**The shear modulus of crystals of space group C2/m and the search for a target value**

Which of 11 crystals of space group C2/m has a shear modulus of 86.8 GPa, within 5.0 GPa? We calculated the shear modulus with PET-OMAD-S in UPET 0.3.1, one candidate at a time.

Earlier calculations give the formation energy of every candidate. These values are listed below.

| candidate | formation energy (eV/atom) |
|---|---|
| Zr2Ti3N5 | -1.92 |
| CaLaAg4Ge4 | -0.44 |
| HfTiN2 | -1.93 |
| Sc2Al3GaN6 | -1.36 |
| TiSn3Se4S4 | -0.57 |
| K4AlAgSn2 | -0.15 |
| GeSn2Te4 | -0.15 |
| Cd4TeSe2S | -0.42 |
| Sc5AlN6 | -1.93 |
| SrCaCd4P4 | -0.60 |
| YScIn2N4 | -0.90 |

The choice of candidates followed a trend from earlier results for crystals of space group C2/m. In these, the shear modulus mostly falls as the formation energy rises. Cd4TeSe2S was calculated first. It gives 28.4 GPa. The value is too low. The next candidate, YScIn2N4, has a lower formation energy of -0.90 eV/atom and gives 90.3 GPa. The result is within the tolerance, so the search ends with this crystal after two runs.